We sought, among 11 crystals that contain cadmium, a crystal with an elastic constant C13 of 46.72 GPa to within 2.00 GPa. Candidates were calculated one after another with PBEsol using VASP.

The following table gives the mean nearest-neighbour distance of the candidates, taken from earlier calculations.

```
candidate            mean nearest-neighbour distance (Å)
AlCdPS (R3m)                                        2.36
Mg2Cd3TeS4 (I-4m2)                                  2.52
Zn3CdO4 (R-3m)                                      2.17
Li2CdSnS4 (I-42m)                                   2.42
CsCdP (P4/nmm)                                      2.97
MgCd3TeSe3 (P3m1)                                   2.64
Zn2CdHgSe2S2 (P3m1)                                 2.41
ZnBeCdSe3 (P3m1)                                    2.36
Be2Cd3Se4S (I-4m2)                                  2.42
ZnCdSiGeO6 (R3)                                     1.86
MgCd2Te3 (I-4m2)                                    2.80
```

For crystals that contain cadmium, earlier results indicate that the elastic constant C13 is mostly lower where the mean nearest-neighbour distance is larger. The search made use of this relation.

The first candidate, MgCd2Te3, gives an elastic constant C13 of 34.13 GPa. To raise the result, we selected a crystal with a smaller mean nearest-neighbour distance: MgCd3TeSe3, at 2.64 Å. Its calculation yields 34.46 GPa. As the result falls short of the target, we turned to a crystal with a smaller mean nearest-neighbour distance, namely Mg2Cd3TeS4 (2.52 Å), which yields 48.44 GPa. This agrees with the target of 46.72 GPa within the tolerance, so this crystal is the one sought, identified after three runs.